At which strain along [0001] under uniaxial stress does the uniaxial stress of ZrTaC2 (R-3m) reach −8.940 GPa, within 0.900 GPa? I answer this with PBEsol calculations in VASP. Runs are available at -2, -1, +1 and +2 % and at no other setting.

I start at +1 % and get 4.360 GPa. The current result is too high. I use the fact that more stretching needs more tensile stress to choose the side, and run −1 %. The result is −4.420 GPa. I fit a straight line to the last two runs and read off about −2.0 %. The run at −2 %, the nearest available setting, gives −8.970 GPa. Close enough: the search finishes here, after three runs in total.